The aim is to find which of 11 crystals of space group P2_1/m has a minimum direct gap of 4.799 eV, within 0.100 eV. The minimum direct gap is calculated with LAK in VASP, one candidate at a time. Structural relaxation was done separately, with PBE, before the properties were calculated. Each candidate's mean atomic mass is known beforehand and appears in the following table.

| candidate | mean atomic mass (u) |
|---|---|
| MgSn2O3 | 52 |
| CsPH2O4 | 29 |
| WMoO6 | 47 |
| Si2GeN4 | 26 |
| HfTiO4 | 48 |
| Ag2CO3 | 46 |
| Li4H3ClO3 | 10 |
| Li4H3IO3 | 19 |
| ZrHfO4 | 56 |
| Ge2SiN4 | 33 |
| Li4H3BrO3 | 14 |

Earlier results for crystals of space group P2_1/m show that those with a higher mean atomic mass mostly have a smaller minimum direct gap. This guides the choice of candidates.

1. The first calculation is made for WMoO6 and yields 0.562 eV.
2. Since the result is below the target, a crystal with a lower mean atomic mass is chosen next. This is Li4H3ClO3, whose mean atomic mass is 10 u, and its result is 5.110 eV.
3. The last two results, joined by a straight line, indicate a mean atomic mass of about 13 u. The next candidate is therefore Li4H3BrO3, whose mean atomic mass of 14 u is closest, and the calculation gives 5.009 eV.
4. Drawing a straight line through the two most recent results points to a mean atomic mass near 22 u. Among the crystals left, Li4H3IO3, at 19 u, is nearest, and its result is 4.754 eV.

This crystal meets the target of 4.799 eV within the tolerance, and the search ends after four runs.